**The formation energy of crystals of space group Imm2 that contain selenium and how to select by it**

Which of 11 crystals of space group Imm2 that contain selenium has a formation energy of -0.1257 eV/atom, to within 0.0300 eV/atom? We calculate the formation energy for one candidate at a time, using PBEsol in VASP 6.6.1.

Earlier calculations give the mean nearest-neighbour distance of each candidate, as listed in the table below.

| candidate | mean nearest-neighbour distance (Å) |
|---|---|
| Sn2Pb3Te3Se2 | 3.07 |
| MgZn4Se4S | 2.42 |
| GeBi2Te2Se2 | 2.77 |
| MgCd4Se4S | 2.58 |
| Sc2GeTe2Se2 | 2.69 |
| SrSn2PbSe6 | 2.76 |
| Mg5Te2Se2S | 2.59 |
| Hg3Pb2Te4Se | 2.81 |
| Hg5TeSe4 | 2.67 |
| In4Cu4Se5S3 | 2.37 |
| BeCd2SeS2 | 2.26 |

Earlier results for crystals of space group Imm2 that contain selenium show that those with a larger mean nearest-neighbour distance mostly have a higher formation energy, and we use this to guide the choice among the candidates.

For MgZn4Se4S, our first candidate, the result is -0.8006 eV/atom.

The value lies below the target, so the next candidate should have a larger mean nearest-neighbour distance. We take Hg3Pb2Te4Se, with 2.81 Å, and obtain -0.1435 eV/atom.

This is the crystal we were looking for, and it took two runs to find it.